### Finding the pressure that gives MoTeO6 (P4/mmm) a desired lattice parameter c

We want to find the pressure at which MoTeO6 (P4/mmm) has a lattice parameter c of 3.7058 Å, to within 0.0050 Å, using PET-OMat-S calculations in UPET. Calculations are available only at the following settings: 0, 5, 10 and 20 GPa.

At 0 GPa, the first run gives 3.8126 Å. The value so far is too high. Since pressure usually shortens the lattice parameters, the next setting to try is 5 GPa, which gives 3.7801 Å. The last two runs, joined by a straight line, suggest about 16.4 GPa. We therefore try 20 GPa, the nearest available setting, which gives 3.7041 Å. That is close enough to the target of 3.7058 Å, and the search stops.